## Screening of crystals that contain indium for transverse speed of sound

Which of 13 crystals that contain indium has a transverse speed of sound of 1.573 km/s, within 0.060 km/s? To answer this, the transverse speed of sound is calculated for one candidate at a time with PET-OMat-S in UPET.

Earlier calculations give the mean nearest-neighbour distance of each candidate, as listed below.

```
candidate            mean nearest-neighbour distance (Å)
TiIn3C3 (P6_3/mmc)                                 2.273
Sr7CaIn2Bi2 (Fmm2)                                 3.423
CaIn2Si2 (P4mm)                                    2.809
Li2In (Cmcm)                                       2.820
InFe2Pb (Imm2)                                     2.668
In3Ni6CuAg2 (P-6m2)                                2.560
AlGa3InP5 (R3m)                                    2.396
AlIn2SbAs2 (Cm)                                    2.594
AlInAsP (Pmm2)                                     2.475
MgMn6InC2 (Fm-3m)                                  2.116
Sc5InN6 (R32)                                      2.158
GaIn3Sb4 (P-43m)                                   2.781
AlInB2Sb4 (Cm)                                     2.428
```

Previous results show a trend within crystals that contain indium: a larger mean nearest-neighbour distance mostly goes with a lower transverse speed of sound. The search uses this to choose.

Calculation begins with CaIn2Si2, which gives 2.227 km/s. Since the result exceeds the target, the next candidate is Sr7CaIn2Bi2, with a larger mean nearest-neighbour distance of 3.423 Å. Its result is 1.547 km/s. Since its value falls within the tolerance, this crystal is the one sought.